The aim is to find the pressure at which C (diamond) has a shear modulus of 549.44 GPa to within 1.00 GPa. Each run is a PBEsol calculation in VASP. The accessible settings are limited to 0, 3, 6, 9 and 12 GPa.

Starting from 0 GPa gives 526.01 GPa. At the end of the range, the first run fell short of the target. That leaves the settings on one side only. With 3 GPa, the result is 532.18 GPa. A straight line through the last two runs reaches the target at about 11.4 GPa. The nearest available setting is 12 GPa, which gives 549.77 GPa. With the result this close to 549.44 GPa, within the tolerance, no further runs are needed. The search took three runs.